**Finding the biaxial strain in the (001) plane that gives Al2AsP (P-4m2) a target minimum direct gap**

Find the biaxial strain in the (001) plane for which the minimum direct gap of Al2AsP (P-4m2) is 1.267 eV, to within 0.009 eV. The minimum direct gap comes from PBEsol calculations in GPAW. The available settings are -1, 0, +1 and +2 %. There are no runs at any other setting.

We start at 0 %. That gives 1.335 eV. That is too high, and one run does not tell us which way to go. So a second run at +2 %: it gives 1.161 eV.

A linear estimate from the last two runs gives about +0.8 %. The closest available setting is +1 %, and it gives 1.266 eV. Inside the tolerance. The search finishes after three runs.